## Search for a target Debye temperature among crystals of space group Cmm2 that contain sulfur

Calculations with PET-OMat-S in UPET 0.3.1, carried out for one candidate at a time, are used to find which of 10 crystals of space group Cmm2 that contain sulfur has a Debye temperature of 375.9 K within 5.0 K.

The table below lists the candidates together with their known mean atomic mass.

```
candidate      mean atomic mass (u)
MgCd3Se2S2                       73
MnCu3Se2S2                       58
ZnIn2Se2S2                       74
Mg3Be3Cd2S8                      36
Mg3Zn2BeCd2S8                    43
Mg3Zn3Cd2S8                      47
Mg3HgSe2S2                       62
NiCu3Se2S2                       59
Rb4MoSe2S2                       73
Mg3CdSe2S2                       51
```

The choice of candidates rests on a trend seen in earlier results for crystals of space group Cmm2 that contain sulfur, where a higher mean atomic mass mostly comes with a lower Debye temperature.

Calculated first, Mg3Zn3Cd2S8 has a Debye temperature of 304.5 K.

As the result falls short of the target, the next candidate has a lower mean atomic mass. This is Mg3Be3Cd2S8, at 36 u, which gives 372.7 K.

This crystal is therefore the one sought, and the search ends.